# A target minimum optical phonon frequency among crystals that contain magnesium

The search covers 14 crystals that contain magnesium. Target: a minimum optical phonon frequency of 39 cm⁻¹, within 3 cm⁻¹. Each candidate is calculated in turn, with PET-OMat-S in UPET.

Earlier calculations give the bulk modulus of each candidate:

```
candidate    structure  bulk modulus (GPa)
LuMgGa3In3       P-4m2               52.73
MgMnTeSe          Pmm2               40.97
Mg2MnB6           C2/m              223.98
LiMgSb          P4/nmm               40.65
MgCd3Co2O6        P31m              103.15
Ca2MgHgPd         Imm2               42.40
MgZr4AlC2        P-6m2               95.99
Mg4OsN4          P-43m              127.71
MgZnCd2S4           Pm               55.87
MgSnSbP     I2_12_12_1               41.58
Ca3Gd2Mg3         R-3m               26.45
Mg2ReB6         P6/mmm              184.33
Y2MgC2           P-6m2               86.22
Mg5TeSe2S2       I-4m2               45.21
```

The choice is guided by earlier results for crystals that contain magnesium. There, a higher bulk modulus usually means a higher minimum optical phonon frequency.

First up: MgCd3Co2O6, with a calculated minimum optical phonon frequency of 75 cm⁻¹. The result is too high. Next is MgZnCd2S4, with a lower bulk modulus (55.87 GPa). It gives 45 cm⁻¹. Fitting a straight line to the last two points gives a bulk modulus of about 46.41 GPa. Mg5TeSe2S2, at 45.21 GPa, is the nearest match left. It yields 46 cm⁻¹. The rule of thumb fails for Mg5TeSe2S2. The result moved away from the target. The bulk modulus is only a partial guide. As the value is above the target, LiMgSb is tried next, having a lower bulk modulus (40.65 GPa). It yields 48 cm⁻¹. The result for LiMgSb moved away from the target. This goes against the rule of thumb. The bulk modulus alone does not decide the outcome. As the result lies above the target, the search continues with Ca3Gd2Mg3, where the bulk modulus is lower at 26.45 GPa, and obtains 37 cm⁻¹. The result matches 39 cm⁻¹. This crystal is the answer.